Search over share of Zr replaced by Hf for the target lattice parameter a of BaZr2SnO6 (Pmm2)

This search looks for the share of Zr replaced by Hf at which the lattice parameter a of BaZr2SnO6 (Pmm2) comes to 4.1951 Å, within 0.0008 Å, using PBE in SIESTA 5.4.2. The available runs cover 0, 25, 50, 75 and 100 % and no other settings.

Starting at 75 %, the calculation gives 4.1910 Å.

This is too low, and one run does not show which way to move, so the second run goes to 25 %. It gives 4.1992 Å.

A straight line through the last two runs reaches the target at about 50 %. The nearest available setting is 50 %, which gives 4.1954 Å.

The target of 4.1951 Å is met within the tolerance, so no further run is needed.